**Elastic constant C44 across crystals of space group P3m1 that contain carbon: looking for a match to the target**

This entry follows a search among 10 crystals of space group P3m1 that contain carbon for an elastic constant C44 of 98.8 GPa, to within 6.0 GPa. Each candidate was calculated in turn with PBEsol in the unnamed plane-wave code.

Below, each candidate is listed with its formation energy as found in earlier calculations.

| candidate | formation energy (eV/atom) |
|---|---|
| Ta3VCN3 | -1.05 |
| HfTiPC | -0.90 |
| Si5SnC6 | -0.01 |
| MoSi2C3 | 0.11 |
| Si5PbC6 | 0.16 |
| Si5GeC6 | -0.16 |
| Ta2VMoC2 | -0.50 |
| Ge3Sn2C | 0.41 |
| Hf2NbC2N | -1.15 |
| Hf2WCN2 | -0.94 |

Within crystals of space group P3m1 that contain carbon, the formation energy and the elastic constant C44 have mostly moved in opposite directions in earlier results: a higher formation energy, a lower elastic constant C44. That helps decide where to look.

1. The first candidate is Ta2VMoC2, whose elastic constant C44 comes out at 106.7 GPa.
2. Above the target, so the search turns to a higher formation energy. For Si5GeC6, with a formation energy of -0.16 eV/atom, the result is 154.0 GPa.
3. The result for Si5GeC6 moved away from the target, against the rule of thumb, so the formation energy is not all that matters. The search continues. Since the value is too high, the next candidate should have a higher formation energy. That is Ge3Sn2C, at 0.41 eV/atom, and it yields 34.5 GPa.
4. The last two results, joined by a straight line, suggest a formation energy of about 0.10 eV/atom. The nearest candidate still available is MoSi2C3 at 0.11 eV/atom. It gives 96.1 GPa.

That matches the target of 98.8 GPa, and the search ends with this crystal.